## Biaxial strain in the (0001) plane and the band gap of KAlSiO4 (P6_3)

This search looked for the biaxial strain in the (0001) plane that brought the band gap of KAlSiO4 (P6_3) to 4.41 eV, within 0.02 eV, using PBE calculations in SIESTA. Runs were possible only at -2, -1, 0, +1 and +2 %.

The first calculation was done at 0 % and gave 4.51 eV. The result lay above the target, and a second point was needed to find the direction. At -2 % the value was 4.67 eV.

From the last two runs, a linear estimate placed the target near +1.2 %. The closest setting that could be used was +1 %, where the value was 4.42 eV. The run at +1 % gave 4.42 eV, close enough to 4.41 eV, so no further runs were made. The search took three runs.